Which of 12 crystals that contain nitrogen has a mean nearest-neighbour distance of 2.28 Å, within 0.02 Å? The mean nearest-neighbour distance is calculated with vdW-DF3-opt2 in Quantum ESPRESSO, one candidate at a time. Known mean atomic mass of the candidates:

| candidate | structure | mean atomic mass (u) |
|---|---|---|
| HfSi5N8 | I-4 | 30.78 |
| ZrSi5N8 | I-4 | 24.55 |
| B2AsN | P-4m2 | 27.64 |
| W2N3 | P6_3/mmc | 81.94 |
| Si3N4 | P6_3/m | 20.04 |
| Al4PN3 | Pm-3m | 22.62 |
| Sc2AlB3N6 | P31m | 19.45 |
| Zr2CN | P4/mmm | 52.12 |
| Si5GeN8 | I-4 | 23.22 |
| Hf4CN3 | Cmmm | 96.00 |
| ZrN | rock salt | 52.62 |
| Al3B3SbP2N3 | P31m | 28.26 |

The choice is guided by earlier results for crystals that contain nitrogen: where the mean atomic mass is higher, the mean nearest-neighbour distance is mostly larger as well.

B2AsN comes first and gives 1.78 Å. Too low. Next is W2N3, whose mean atomic mass is higher at 81.94 u, giving 2.06 Å. The result is too low, so Hf4CN3 follows, with a higher mean atomic mass of 96.00 u. It yields 2.26 Å. With the result inside the tolerance of the target, this crystal is the one sought. The search took three runs.